### Finding the biaxial strain in the (0001) plane that brings TaNbV3Mn (R3m) to a chosen in-plane stress

This search asks which biaxial strain in the (0001) plane gives TaNbV3Mn (R3m) an in-plane stress of 4.913 GPa, to within 0.700 GPa. Each step is a PET-MAD-S 1.6 calculation in UPET 0.3.1. Only the settings -2, -1, +1 and +2 % are available for calculation.

We start at +2 % and obtain 6.554 GPa.
So far the result is too high, and physics points the way: more stretching needs more tensile stress. The search therefore tries -1 % and obtains -2.810 GPa.
The target sits somewhere between -1 % and +2 %. A run at +1 % returns 3.101 GPa.
No setting meets the target. The neighbours +1 % and +2 % bracket 4.913 GPa, but both miss it by more than the tolerance allows. Of the two, +2 % comes closest with 6.554 GPa, and a straight line between them crosses the target near +1.5 %.